PBE+D3(BJ) calculations in VASP 6.6.1 locate the number of layers that gives WTeSe (P-3m1) a band gap of 0.649 eV, within 0.010 eV. The available runs cover 1, 2, 3 and 4 layers and no settings in between.

At 4 layers, the first run yields 0.611 eV.
The search opens at the extreme end of the range, and the result there is too low. That leaves settings on one side only. We run 2 layers next and obtain 0.772 eV.
Since the results at 2 layers and 4 layers bracket the target, we try 3 layers, which lies in between, and get 0.643 eV.
This lies within the tolerance around the target of 0.649 eV, so the search stops after three runs.